The question for AlGaSbAs (Pmm2) is at which biaxial strain in the (001) plane its density reaches 4.675 g/cm³, within 0.007 g/cm³. We answer it with MACE-MPA-0 calculations in MACE. We can run the calculation at -2.4, -1.6, -0.8 and 0 %, but not at settings between these values.

The search begins at -0.8 %, with a result of 4.624 g/cm³. Our current value was too low. Physics helps here: stretching a crystal usually lowers its density. That fixes the side of the next setting, -1.6 %, and the run there gave 4.659 g/cm³. The change went the right way but fell short. Moving on to -2.4 % gives 4.696 g/cm³. The search ends without a match. The target, 4.675 g/cm³, falls between the results for the neighbouring settings -2.4 % and -1.6 %, and both lie outside the tolerance. We report -1.6 %, with 4.659 g/cm³, as the closest. A linear interpolation suggests the target would be reached at about -1.95 %.